## Volume per atom of MgZnO2 (P-4m2) as a function of share of Mg replaced by Cd

The target is a volume per atom of 14.64 Å³ for MgZnO2 (P-4m2), within 0.10 Å³. The setting to vary is the share of Mg replaced by Cd. Each run uses SevenNet-0 in SevenNet. The available settings are 0, 33.3, 66.7 and 100 %, and no others.

Start at 33.3 %. The result is 13.07 Å³. Too low. One point cannot show the direction. We try 66.7 % and get 13.82 Å³. The last step went the right way, but not far enough. The next run is at 100 %, further on. It gives 14.58 Å³. The value lies within the tolerance, so we stop.